To find the biaxial strain in the (010) plane at which Mg2SiGeO6 (Cc) attains a mean nearest-neighbour distance of 1.766 Å, within 0.001 Å, we performed a series of SevenNet-0 calculations with SevenNet. Since runs are possible only at -2.4, -1.2, 0, +1.2 and +2.4 %, the answer is restricted to these values.

An initial calculation at 0 % yields 1.763 Å.
It is known that stretching a crystal usually moves its atoms apart. As the current result was too low, this pointed to +1.2 % as the next setting, and the run there gave 1.768 Å.
No available setting reached the target of 1.766 Å within the tolerance. Although it lies between the results for the adjacent settings 0 % and +1.2 %, both miss it, with +1.2 % coming closest at 1.768 Å. A straight line between the two results would reach the target at about +0.7 %.